# Searching crystals of space group I-42d for a target maximum zone-centre phonon frequency without LO shift

Among 11 crystals of space group I-42d, one with a maximum zone-centre phonon frequency without LO shift of 273.9 cm⁻¹, within 20.0 cm⁻¹, is sought. Each candidate gets a separate PET-OMat-S calculation in UPET.

Each candidate's mean atomic mass is known in advance and listed below.

```
candidate  mean atomic mass (u)
LiAlS2                     24.5
NaGaSe2                    62.7
LiInS2                     46.5
InBN2                      38.4
SiSnC2                     42.7
ZnGeN2                     41.5
AlCuSe2                    62.1
SnSe2                      92.2
CdSnAs2                    95.2
AgPN2                      41.7
NaInS2                     50.5
```

The choice draws on earlier results for crystals of space group I-42d: there, a higher mean atomic mass usually comes with a lower maximum zone-centre phonon frequency without LO shift.

The search starts with ZnGeN2, which gives 713.0 cm⁻¹.

Too high, so the search moves to a higher mean atomic mass and takes SnSe2 (92.2 u), which yields 230.2 cm⁻¹.

Too low, so the search moves to a lower mean atomic mass and takes AlCuSe2 (62.1 u), which yields 350.9 cm⁻¹.

A higher mean atomic mass should lower the result, so NaGaSe2 (62.7 u) follows and gives 239.1 cm⁻¹.

The search closes here. From the results and the rule used to pick candidates, the wanted mean atomic mass lies between 62.1 u and 62.7 u, and none of the untried crystals has a value in that range. Closest so far: NaGaSe2, with 239.1 cm⁻¹.